For NiPdIr2Si4 (Pm), which share of Si replaced by Ge brings the density to 10.1 g/cm³, within 0.1 g/cm³? We calculate it with LDA, using SIESTA 5.4.2. Any run has to use one of 0, 25, 50, 75 and 100 %. Settings in between are not available.

Starting from 25 %, we obtain 10.6 g/cm³.

That is too high. One run does not tell us which way to go, so we try 0 % next and get 10.2 g/cm³. That is within the tolerance, so the search stops here.